The volume per atom of AlSiCN (P3m1) depends on the share of Al replaced by In. Using HSE06 in VASP, we search for the setting that brings it to 12.563 Å³, within 0.100 Å³. Only the settings 0, 33.3, 66.7 and 100 % can be used in the calculations.

Starting at 0 %, the value comes out as 10.332 Å³. An extreme setting was tried first. Its result falls short of the target, which leaves settings on one side only. Next: 66.7 %, with 11.736 Å³. Since the previous step did not go far enough, the search continues at 100 %, with the result 12.515 Å³. This agrees with the target of 12.563 Å³ within the tolerance, which concludes the search after three runs.

The following table records each of the preceding runs, arranged in the order in which they were made.

```
share replaced (%),volume per atom (Å³)
0,10.332
66.7,11.736
100,12.515
```